Among 13 films with (11-20) faces, one with a surface energy of 0.727 J/m², within 0.020 J/m², was searched for by calculating candidates one by one with Stillinger-Weber in LAMMPS 22 Jul 2025.

Below, the candidates are listed together with their mean nearest-neighbour distance, taken from earlier calculations.

```
candidate,crystal structure,film,mean nearest-neighbour distance (Å)
Zn2TeSe(11-20),R3m,8.3 Å,2.507
ZnHg2SeS2(11-20),P3m1,10.4 Å,2.469
ZnS(11-20),R3m,9.6 Å,2.339
Cd2HgS3(11-20),P3m1,8.3 Å,2.528
Zn5Te3Se2(11-20),R3m,8.4 Å,2.544
ZnHgSeS(11-20),R3m,16.3 Å,2.430
ZnCdTeSe(11-20),R3m,8.6 Å,2.547
Zn4SeS3(11-20),P3m1,9.6 Å,2.356
Cd3SeS2(11-20),P3m1,8.5 Å,2.540
Cd5Se2S3(11-20),R3m,8.4 Å,2.544
CdHg4S5(11-20),R3m,8.3 Å,2.533
ZnHgTeSe(11-20),P3m1,6.5 Å,2.551
Hg2TeSe(11-20),R3m,11.2 Å,2.675
```

Guided by earlier results for films with (11-20) faces, candidates were chosen on the basis that a larger mean nearest-neighbour distance mostly goes with a lower surface energy among them.

1. Starting with Zn2TeSe(11-20), we obtain a surface energy of 0.781 J/m².
2. With the value above the target, we turned to CdHg4S5(11-20), whose mean nearest-neighbour distance is larger at 2.533 Å, giving 0.713 J/m².

Since its value matches the target of 0.727 J/m² within the tolerance, this crystal is the one that was looked for.